The task is to find the biaxial strain in the (001) plane at which MgZnBi4O12 (Pm) has a density of 7.40 g/cm³, within 0.02 g/cm³. Calculations with PET-OMat-S+D3(BJ), run in UPET, provide the answer. The available runs cover -1.6, -0.8, 0, +0.8 and +1.6 % and nothing in between.

Starting from 0 %, the calculation gives 7.56 g/cm³.

It is known that stretching a crystal usually lowers its density. With the current value too high, the search moves to +1.6 % and obtains 7.40 g/cm³.

With the target reached within the tolerance, no further runs are needed. In total the search took two runs.